For ZnCd2SeS2 (P3m1), we search for the pressure that gives a mean nearest-neighbour distance of 2.462 Å within 0.004 Å. The calculations use PET-MAD-S 1.6 in UPET. The available settings are 0, 1.5, 3, 4.5 and 6 GPa, and no others.

The first run, at 0 GPa, gives 2.484 Å.

So far the result is too high, and pressure usually brings the atoms closer together. The search therefore continues with 1.5 GPa and obtains 2.463 Å. This is close enough to the target of 2.462 Å, which ends the search after two runs.